Here the search runs over 13 sheets that contain sulfur, seeking an interlayer binding energy of 0.40 J/m² within 0.01 J/m². We compute one candidate at a time, with PBE+D3(BJ) in VASP 6.6.1.

We already have the layer spacing for each candidate from previous calculations:

| candidate | form | layer spacing (Å) |
|---|---|---|
| GaS | turned 180°, S over Ga | 7.73 |
| TiS2 | turned 180°, S over Ti | 5.72 |
| Ga2SeS | turned 180°, Se over Ga | 7.88 |
| GeSeS | turned 180°, S over Ge | 5.83 |
| GaInS2 | turned 180°, S over Ga | 7.95 |
| ScInTe2S | turned 180°, S over a deeper Te | 9.36 |
| GaInSeS | turned 180°, Se over a hollow | 8.02 |
| InS | parallel, S over a hollow | 8.07 |
| MoS2 | turned 180°, S over Mo | 6.06 |
| In2SeS | parallel, Se over S | 8.95 |
| NbSO | parallel, O over a hollow | 5.48 |
| HfSeS | parallel, S over S | 5.95 |
| GaSbSe2S | turned 180°, Se over Sb | 9.19 |

In earlier results for sheets that contain sulfur, candidates with a larger layer spacing have mostly had a lower interlayer binding energy, which points the search in a useful direction. The search begins with GaS, which gives 0.29 J/m². Since this falls short, we choose a candidate with a smaller layer spacing, namely HfSeS (5.95 Å). Its result is 0.39 J/m². This result is within the tolerance of the target value, so the search stops, having needed two runs.